# Target electron affinity: a search among films that contain oxygen

Which of 15 films that contain oxygen has an electron affinity of 6.792 eV, within 0.100 eV? The electron affinity is calculated for one candidate at a time, with LDA in SIESTA. Relaxation of the structures preceded these runs and used PBE. Known band gaps from earlier calculations, listed by candidate:

<table>
<tr><th>candidate</th><th>crystal structure</th><th>film</th><th>band gap (eV)</th></tr>
<tr><td>MgGaInO4(11-20)</td><td>R3m</td><td>6.8 Å</td><td>1.58</td></tr>
<tr><td>Li2NbBiO6(11-20)</td><td>R-3</td><td>7.9 Å</td><td>0.77</td></tr>
<tr><td>MgCO3(110)</td><td>Pnma</td><td>7.0 Å</td><td>3.52</td></tr>
<tr><td>TaAlO4(110)</td><td>C2/m</td><td>7.2 Å</td><td>3.83</td></tr>
<tr><td>YAlO3(11-20)</td><td>–</td><td>11 Å, O at the surface</td><td>3.95</td></tr>
<tr><td>MgO(10-10)</td><td>wurtzite</td><td>8.6 Å</td><td>2.76</td></tr>
<tr><td>Sc2Si2O7(110)</td><td>C2/m</td><td>10.2 Å</td><td>3.93</td></tr>
<tr><td>SnO2(100)</td><td>P4_2/nmc</td><td>10.8 Å</td><td>0.22</td></tr>
<tr><td>Si2N2O(010)</td><td>Cmc2_1</td><td>11.1 Å</td><td>2.94</td></tr>
<tr><td>Li2IrReO6(11-20)</td><td>R-3</td><td>5.1 Å</td><td>0.33</td></tr>
<tr><td>Ga2Ge2O7(001)</td><td>C2/c</td><td>9.3 Å</td><td>2.64</td></tr>
<tr><td>HfCdO3(001)</td><td>C2/m</td><td>14.1 Å</td><td>2.46</td></tr>
<tr><td>SnSiO4(100)</td><td>P-42_1m</td><td>9.1 Å</td><td>1.62</td></tr>
<tr><td>In2Ge2O7(110)</td><td>C2/m</td><td>5.3 Å</td><td>1.32</td></tr>
<tr><td>Li2TaNbO6(010)</td><td>Amm2</td><td>13.3 Å</td><td>3.14</td></tr>
</table>

For films that contain oxygen, earlier results link band gap and electron affinity. A larger band gap mostly means a smaller electron affinity. The next candidate is chosen on that basis.

1. The first candidate is MgO(10-10). Its electron affinity comes out as 2.782 eV.
2. Too low. So the next pick has a smaller band gap. SnO2(100), with 0.22 eV, gives 6.773 eV.

The target was 6.792 eV. This crystal meets it. No further candidates are needed.